# Finding the thickness of a film with (001) faces at which TiAu2 (I4/mmm) reaches a given density of states near the Fermi level

We want to find the thickness of a film with (001) faces that brings the density of states near the Fermi level of TiAu2 (I4/mmm) to 1.10 states/eV per atom, with a tolerance of 0.01 states/eV per atom, using AM05 calculations in SIESTA. The calculations were done on structures relaxed beforehand with a separate method, PBEsol. In this exercise the calculations can be carried out only at the settings 4.2, 8.5, 12.7 and 16.9 Å, so the answer must be chosen from among these values.

The first run, at 8.5 Å, gives 1.19 states/eV per atom. This is too high, and a single run does not tell us which way to go, so we make a second run at 16.9 Å. It gives 1.01 states/eV per atom. With the target bracketed by the runs at 8.5 Å and 16.9 Å, we take 12.7 Å as the next setting and find 1.09 states/eV per atom. This is within the tolerance of the target, so the search ends here.